Picking out one of the crystals of space group Imm2 by its transverse speed of sound

Our goal is a transverse speed of sound of 3.052 km/s, within 0.100 km/s, among 13 crystals of space group Imm2. We compute the transverse speed of sound of one candidate after another with PET-MAD-S 1.6 in UPET 0.3.1. The next table collects the mean nearest-neighbour distance for each candidate, as found in earlier calculations.

| candidate | mean nearest-neighbour distance (Å) |
|---|---|
| Nb2AsP | 2.56 |
| Au3Sn | 2.85 |
| Be4CdSe4S | 2.25 |
| In3SbAsP | 2.65 |
| TiNb3N4 | 2.20 |
| HfTiW2Mo2 | 2.79 |
| Mg3Te2Se | 2.66 |
| Zr2HfTiN4 | 2.23 |
| TaNbSb2 | 2.80 |
| TiMoN2 | 2.15 |
| Hf2Ta2NbC5 | 2.24 |
| Ga3SbAsP | 2.46 |
| Al3SbAsP | 2.47 |

Earlier results for crystals of space group Imm2 show that those with a larger mean nearest-neighbour distance mostly have a lower transverse speed of sound. We use this to guide the choice.

We begin the search with Au3Sn and obtain 0.858 km/s. That is too low, so we turn to a crystal with a smaller mean nearest-neighbour distance: Ga3SbAsP, with 2.46 Å. It gives 2.801 km/s. Too low. A smaller mean nearest-neighbour distance should help, so we try Hf2Ta2NbC5 (2.24 Å) and get 3.564 km/s. We need a lower value, so we choose Be4CdSe4S, with a larger mean nearest-neighbour distance of 2.25 Å. Its result is 3.112 km/s. With this crystal the search is complete after four runs, since it is the one we are looking for.